## Finding the pressure that gives Si2GeO6 (C222) a chosen density

For Si2GeO6 (C222), we search for the pressure that brings the density to 2.852 g/cm³, allowing a deviation of 0.010 g/cm³. All runs use rigid-ion Morse in LAMMPS 22 Jul 2025. Only the following settings are available for runs: 0, 3, 6, 9 and 12 GPa.

At 0 GPa, the starting point, the result is 2.786 g/cm³. The value so far is too low. Since pressure raises the density, the next setting should be 6 GPa. The run at 6 GPa gives 2.910 g/cm³.

The linear estimate from the last two runs is about 3.2 GPa. The nearest setting we can use is 3 GPa, and it yields 2.849 g/cm³. We can stop here: at 3 GPa the value is 2.849 g/cm³, close enough to the target of 2.852 g/cm³.